TiO2 (P4_2/mnm): finding the thickness of a film with (100) faces that gives a chosen mean nearest-neighbour distance

The question is which thickness of a film with (100) faces gives TiO2 (P4_2/mnm) a mean nearest-neighbour distance of 1.902 Å, to within 0.001 Å. I answered it with Buckingham calculations in LAMMPS. Runs are only available at 6.9, 9.2, 11.5 and 13.8 Å.

First run at 13.8 Å, result 1.910 Å. The value from the first run, at the edge of the available settings, is too high. That leaves one direction only, and 11.5 Å gives 1.907 Å.

Correct direction, too small a step. Next run at 6.9 Å: 1.894 Å. With the target between the runs at 6.9 Å and 11.5 Å, the next run is at 9.2 Å, giving 1.902 Å. Close enough to 1.902 Å, so that ends the search after four runs.